### Worked exercise: finding the strain along [100] under uniaxial stress that gives FeNiB2 (Pmn2_1) a chosen mean nearest-neighbour distance

The mean nearest-neighbour distance of FeNiB2 (Pmn2_1) depends on the strain along [100] under uniaxial stress. We look for the strain along [100] under uniaxial stress at which it equals 1.9694 Å, within 0.0005 Å. All runs use PBE in VASP. The calculations are limited to the settings -1.5, -0.75, 0, +0.75 and +1.5 %.

Start with a run at 0 %. This gives 1.9670 Å. The value so far is too low. We know that stretching a crystal usually moves its atoms apart. This tells us which side to search. The next setting is +0.75 %, and it gives 1.9694 Å. The value matches the target within the tolerance. The search is complete after two runs.